Reaching a target band gap for Si (diamond) by adjusting the thickness of a hydrogen-capped film with (111) faces

The target is a band gap of 1.882 eV for Si (diamond). A deviation of up to 0.020 eV is acceptable. We change the thickness of a hydrogen-capped film with (111) faces and calculate with GLLB-SC in GPAW. The crystal structures were relaxed before these calculations. This was done with another method, PBE. Keep in mind that only a few settings are available. They are 9.5, 12.6, 15.8 and 19 Å.

The first run is at 15.8 Å. It gives 1.549 eV. The result is below the target. We do not yet know the direction to move. We try 19 Å and get 1.460 eV. The direction was wrong. We switch to 12.6 Å, on the other side. This yields 1.668 eV. We are getting closer. To reach the target, we go further, to 9.5 Å. This yields 1.872 eV. This result is within the tolerance. No more runs are needed.

Here are all the runs from this text, one per row, in the order they were made.

```json
[
  {"thickness (Å)": 15.8, "band gap (eV)": 1.549},
  {"thickness (Å)": 19, "band gap (eV)": 1.460},
  {"thickness (Å)": 12.6, "band gap (eV)": 1.668},
  {"thickness (Å)": 9.5, "band gap (eV)": 1.872}
]
```